To find which of 13 crystals of space group P-6m2 reaches a maximum zone-centre phonon frequency without LO shift of 128.8 cm⁻¹ within 20.0 cm⁻¹, candidates are calculated in turn with SevenNet-0 in SevenNet. The mean nearest-neighbour distance of each candidate is already known from earlier calculations and is listed in the table below.

| candidate | mean nearest-neighbour distance (Å) |
|---|---|
| Ni2BrN | 2.227 |
| InCu2Sb | 2.626 |
| NbMoN2 | 2.228 |
| Ba2AuPtAs2 | 2.889 |
| La2ScAlO6 | 2.065 |
| Na6BiP | 2.986 |
| Pt2SbAs | 2.713 |
| Cd2AsF | 2.614 |
| TiNbN2 | 2.182 |
| Na6BiSb | 3.154 |
| Sc4HgPb | 2.993 |
| Nb6GePb | 2.898 |
| Na6BiAs | 3.044 |

Among crystals of space group P-6m2, a larger mean nearest-neighbour distance has mostly gone together with a lower maximum zone-centre phonon frequency without LO shift in earlier results, and the search uses this as a guide.

For Cd2AsF, the first candidate, the result is 191.2 cm⁻¹. As the result exceeds the target, we turn to a crystal with a larger mean nearest-neighbour distance, namely Pt2SbAs (2.713 Å), which yields 140.6 cm⁻¹. This crystal is therefore the one that was looked for, and the search ends here.